## Which of the crystals that contain calcium has the wanted effective electron mass?

We look for an effective electron mass of 0.15 mₑ, to within 0.02 mₑ, among 11 crystals that contain calcium, calculating the candidates one by one with optB88-vdW in CP2K 2026.2.

Before starting, we gather the band gaps of the candidates from earlier calculations, as shown in the table below.

```
candidate	structure	band gap (eV)
Ca6BiSbN2	Fm-3m	0.383
Ca2ZnN2	I4/mmm	0.707
SrCaZnN2	Cmcm	0.810
CaC2	I4/mmm	1.492
CaH2	Pnma	3.197
Ca2CdSnCl8	P4mm	1.839
CaSnO2	P4mm	1.507
CaSe	rock salt	2.037
Ca2TaBiO6	I4/m	2.737
Ca5ZnO6	P-6m2	2.307
CaPbTe2	P4/mmm	1.176
```

Previous results for crystals that contain calcium point to a simple trend, in which those with a larger band gap mostly also have a larger effective electron mass. The choice of candidates follows this trend.

SrCaZnN2 goes first, with an effective electron mass of 0.34 mₑ.

To bring the result down, we choose Ca6BiSbN2, whose band gap is smaller at 0.383 eV. The calculation gives 0.14 mₑ.

With this result inside the tolerance, the search has found its crystal after two runs.